Among 9 crystals of space group R-3, we look for one with a transverse speed of sound of 1.90 km/s, to within 0.10 km/s. Each candidate is calculated in turn, with LDA in the unnamed code. Here are the candidates with their known mean atomic mass:

| candidate | mean atomic mass (u) |
|---|---|
| ScInO3 | 41.6 |
| MgGeO3 | 29.0 |
| MgSnO3 | 38.2 |
| MgSiO3 | 20.1 |
| PdPt3Te8 | 142.7 |
| MgTiO3 | 24.0 |
| PdPt3Se8 | 110.3 |
| ScAlO3 | 24.0 |
| TeSO6 | 32.0 |

Earlier results give a guide for crystals of space group R-3: when the mean atomic mass is higher, the transverse speed of sound is mostly lower.

The first candidate is ScInO3, and its transverse speed of sound comes out as 3.60 km/s.

Too high, so we move to a higher mean atomic mass and try PdPt3Se8 (110.3 u), which gives 1.96 km/s.

This crystal meets the target, and we stop after two runs.